The search concerned MgZnSe2 (P3m1): at which biaxial strain in the (0001) plane would its phonon-limited hole mobility at 300 K be 41.0 cm²/(V s), within 0.8 cm²/(V s)? It was carried out with PBEsol in Quantum ESPRESSO. The mobility also draws on other calculations: HSE06 bands from VASP, and GGA electron–phonon couplings from Quantum ESPRESSO. Calculations could be performed at -1.5, -1, -0.5 and 0 %, and at these settings alone.

The value obtained in the first run, at 0 %, was 34.7 cm²/(V s).

The opening run sat at the limit of the available settings and fell short of the target. With every remaining setting lying on one side, −0.5 % followed and gave 40.7 cm²/(V s).

It fell within the tolerance, so the search stopped at this point.